Target: volume per atom of Ga3In5Se5S3 (Pm) equal to 27.4 Å³, within 0.1 Å³. The biaxial strain in the (001) plane needed is found from SevenNet-0+D3(BJ) calculations in SevenNet 0.13.0. The available settings are limited to 0, +1, +2 and +3 %.

The first run is made at +3 %. Result: 27.7 Å³. Result so far: too high. It is known that stretching a crystal usually gives it more volume. Accordingly, +2 % was run next and gave 27.4 Å³. The target of 27.4 Å³ is met at +2 % (27.4 Å³). Total: two runs.